Among 10 crystals that contain tantalum, a crystal with an elastic constant C11 of 398.75 GPa, within 7.00 GPa, was sought. Candidates were calculated one after another with PBEsol in the unnamed code. The formation energy of each candidate was known from earlier calculations and is listed in the table below.

| candidate | formation energy (eV/atom) |
|---|---|
| ZrTaVN3 (P-6) | −1.282 |
| TaMo2 (P-3m1) | −0.113 |
| Ta6AlNi (Pm-3) | −0.074 |
| TaB2 (P6_3/mmc) | −0.711 |
| Ta2Al3Pt (P6_3/mmc) | −0.623 |
| TaNbMo2 (Heusler) | −0.158 |
| Ta3MoC2 (P3m1) | −0.547 |
| Ta3MoN2 (P3m1) | −0.754 |
| TaWMo2 (Heusler) | −0.138 |
| Ta2In3 (P4/m) | 0.228 |

Earlier results for crystals that contain tantalum had shown that those with a higher formation energy mostly had a lower elastic constant C11. This guided the choice of candidates.

The first candidate, ZrTaVN3, gave an elastic constant C11 of 477.49 GPa. The result exceeded the target, and Ta3MoN2, whose formation energy was −0.754 eV/atom, was chosen for its higher formation energy. It gave 442.54 GPa. The linear estimate from the last two results pointed to a formation energy of about −0.092 eV/atom, and Ta6AlNi, whose formation energy was −0.074 eV/atom, came closest of the remaining crystals. It gave 380.28 GPa. Following a straight line through the two latest results, the target lay at a formation energy of about −0.276 eV/atom. TaNbMo2, at −0.158 eV/atom, was the nearest of those left and gave 411.43 GPa. A result that high called for a higher formation energy. The next candidate, TaMo2, with a formation energy of −0.113 eV/atom, gave 400.11 GPa. This crystal met the tolerance, and the search stopped after five runs.